At which biaxial strain in the (001) plane does the band gap of NaHO (P2_1/m) reach 2.92 eV, give or take 0.01 eV? Calculations with PBEsol in VASP 6.6.1 can answer that. The choice is limited to the settings that can actually be calculated, namely -2, -1, 0, +1 and +2 %.

At 0 %, the first calculation comes out at 2.98 eV. That is too high, and a single run does not show which way to go, so the next run is at +1 %. It gives 2.96 eV. On a straight line through the last two points, the target sits at about +3.0 %. The closest setting available is +2 %, with a result of 2.93 eV. This is close enough to the target of 2.92 eV, and the search stops.

Here is the full list of runs, set out in the order in which they were made.

| strain (%) | band gap (eV) |
|---|---|
| 0 | 2.98 |
| 1 | 2.96 |
| 2 | 2.93 |